Sought: the pressure that gives LiCd2Ge (F-43m) a mean nearest-neighbour distance of 2.8823 Å, within 0.0030 Å. All runs were made with r2SCAN in GPAW. No settings other than 0, 1.5, 3 and 4.5 GPa were considered in the calculations.

At 0 GPa, the first run yields 2.9306 Å.

The next run used 3 GPa, which gave 2.8834 Å. This setting was chosen on the side indicated by physics, since pressure usually brings the atoms closer together and the preceding value was too high. This value lies within the tolerance, so the search was concluded after two runs.